Using PBEsol in VASP 6.6.1, we searched for the strain along [110] under uniaxial stress giving a density of 4.070 g/cm³ for GaP (zinc blende), to within 0.005 g/cm³. Runs were possible only at 0, +1.5, +3 and +4.5 %.

At 0 %, the first result was 4.165 g/cm³. +1.5 % came next and gave 4.133 g/cm³. It was chosen because the value had been too high and stretching a crystal usually lowers its density. A straight line through the last two runs reached the target at about +4.5 %. The nearest available setting was +4.5 %, which gave 4.071 g/cm³. The value was within the tolerance, which ended the search.